### Screening crystals that contain gallium for a given Debye temperature

We have 10 crystals that contain gallium and want one with a Debye temperature of 543 K, give or take 20 K. The Debye temperature is calculated with SevenNet-l3i5, using SevenNet, for one crystal at a time.

Before starting, it helps to look at what is already known. The mean nearest-neighbour distance of each candidate has been calculated before and is given below.

| candidate | mean nearest-neighbour distance (Å) |
|---|---|
| Cs2AlGaS4 (C2) | 2.64 |
| Rb8NbGaO8 (C2/m) | 2.29 |
| MgGa3Ni4 (R-3m) | 2.50 |
| AlGa2InO6 (P-3m1) | 1.98 |
| Al2GaInSe6 (R3) | 2.55 |
| Al4GaSb3P2 (R3m) | 2.52 |
| Sc2GaInO6 (R3) | 2.04 |
| YAlGa (Cmcm) | 2.83 |
| Al7GaAu4 (P-43m) | 2.62 |
| Al2Ga3InN6 (Pm) | 1.94 |

The search is guided by a trend seen in earlier results for crystals that contain gallium, where a larger mean nearest-neighbour distance mostly goes with a lower Debye temperature. The first candidate is Al4GaSb3P2, and its Debye temperature comes out as 286 K. Since we are below the target, we move to a smaller mean nearest-neighbour distance. The candidate is Sc2GaInO6 (2.04 Å), and it gives 530 K. This crystal is the one we were looking for, since its result lies within the tolerance of the target.